I am looking for the biaxial strain in its plane at which the band gap of WMoTe4 (single layer) comes to 1.10 eV (within 0.01 eV), using revTPSS in VASP. Before these calculations, the structures had been relaxed with PBEsol. I can only run calculations at the following settings: -1.2, 0, +1.2 and +2.4 %.

My first calculation was at 0 %. The result is 1.21 eV. The value is above the target, and with a single point I cannot tell which way to move. I tried +2.4 % next and got 1.00 eV. Drawing a straight line through the last two results, I estimate the target at roughly +1.3 %. I ran the closest available setting, +1.2 %, and got 1.10 eV. This meets the target within the tolerance, so I concluded the search after three runs.

The table below lists all the runs I have described so far, in the order I made them.

| strain (%) | band gap (eV) |
|---|---|
| 0 | 1.21 |
| 2.4 | 1.00 |
| 1.2 | 1.10 |